Density of PbS (rock salt) as a function of strain along [001] under uniaxial stress

We look for the strain along [001] under uniaxial stress at which PbS (rock salt) has a density of 7.33 g/cm³, within 0.01 g/cm³. The runs use PET-MAD-S 1.6 in UPET. Only the following settings are available for calculation: 0, +0.8, +1.6 and +2.4 %.

Starting at 0 % gives 7.42 g/cm³. With the value too high, the next setting is chosen on the side indicated by physics: stretching a crystal usually lowers its density. This gives +0.8 %, with the result 7.37 g/cm³. The linear estimate from the last two runs is about +1.44 %. The next run is at the nearest setting, +1.6 %, and gives 7.33 g/cm³. The result lies within the tolerance, and the search stops here, after three runs.